For CaCN2 (R-3m), the mean nearest-neighbour distance should reach 1.5109 Å, within 0.0010 Å. The pressure needed is found with PBEsol in VASP 6.6.1. Calculations are available only at 0, 2, 4, 6 and 8 GPa.

The first run, at 0 GPa, gives 1.5375 Å.

So far the result is too high, and pressure usually brings the atoms closer together. The search therefore continues with 4 GPa, giving 1.5231 Å.

By a straight line through the last two points the target lies at about 7.4 GPa. The run at 8 GPa, nearest to it, gives 1.5113 Å.

That is close enough to 1.5109 Å. The search needed three runs in all.